# Selecting from single layers by ionisation energy

Using HSE03 in VASP, we calculate the ionisation energy of 10 single layers one at a time until one comes to 7.028 eV, within 0.070 eV. Note for reference: the atomic positions and cells were relaxed with PBEsol before these calculations were run. From earlier calculations, the candidates have these values of band gap:

```
candidate    band gap (eV)
Mg2Zn2Br7Cl          4.821
SnBi2Te4             0.899
GeSnSb4Se8           0.582
PbSb2Te4             1.026
Sn3Se4S2             1.565
Sc2Te2Se             1.123
AlBN2                4.271
CoNiBr4              2.725
PtSe2                1.840
ZrS3                 1.757
```

For single layers, previous results suggest that the ionisation energy is mostly higher where the band gap is larger. The choice is guided by this. For the first candidate, Mg2Zn2Br7Cl, the calculation gives 7.868 eV. The value exceeds the target, so we turn to a crystal with a smaller band gap. For CoNiBr4, at 2.725 eV, the result is 7.047 eV. The calculation for CoNiBr4 gives 7.047 eV, which is within the tolerance. The search took two runs.